The task is to find the share of In replaced by Ga that puts the volume per atom of InAs (zinc blende) at 23.79 Å³, with a tolerance of 0.30 Å³. We calculate with SevenNet-0, using SevenNet. The available settings are 0, 25, 50, 75 and 100 %. There are no runs at any other setting.

First run, at 75 %: 25.16 Å³. 50 % next, since the result is too high and a single run shows no direction. It gives 26.65 Å³.

A linear estimate from the last two runs gives about 98 %. The closest available setting is 100 %, and it gives 23.78 Å³. That meets the target of 23.79 Å³ within the tolerance, which ends the search.